The elastic constant C11 of GeO2 (rutile) as a function of biaxial strain in the (001) plane, and where it meets the target

At what biaxial strain in the (001) plane does the elastic constant C11 of GeO2 (rutile) come to 248.87 GPa, within 2.00 GPa? Calculations with PBEsol in Quantum ESPRESSO will settle this. It is worth stating the constraint explicitly: the only settings available for runs are 0, +0.5, +1 and +1.5 %.

A first run at 0 % yields 289.47 GPa. With the first run at one end of the range and its value too high, there is only one direction left to search. +0.5 % comes next and yields 276.10 GPa. If we draw a straight line through the last two points, it meets the target near +1.52 %. We take +1.5 %, the closest setting we have, and obtain 249.45 GPa. That lies within the tolerance of the target, so the search ends here.

The table below lists every run described above, in the order in which they were made.

| strain (%) | C11 (GPa) |
|---|---|
| 0 | 289.47 |
| 0.5 | 276.10 |
| 1.5 | 249.45 |